### A wanted strain normal to the plane for Ag2AuBi2 (Cmce), reached by changing the biaxial strain in the (100) plane

Goal: the biaxial strain in the (100) plane at which the strain normal to the plane of Ag2AuBi2 (Cmce) reaches 1.48 %, within 0.30 %. Calculations use PBEsol in VASP. Calculations can be done for -2.4, -1.2, +1.2 and +2.4 % and for no other settings.

First setting −2.4 %. The value comes out as 2.82 %. Current value: too high. Since a crystal that is stretched in a plane usually gets thinner across it, the search moves toward +1.2 %. The run at +1.2 % gives −1.40 %. A straight line through the last two runs reaches the target at about −1.3 %. The nearest available setting is −1.2 %. It gives 1.55 %. The target was 1.48 %. This result is within the tolerance. No further runs are needed.

All runs are listed below in the order they were made.

```
strain (%)	normal strain (%)
-2.4	2.82
1.2	-1.40
-1.2	1.55
```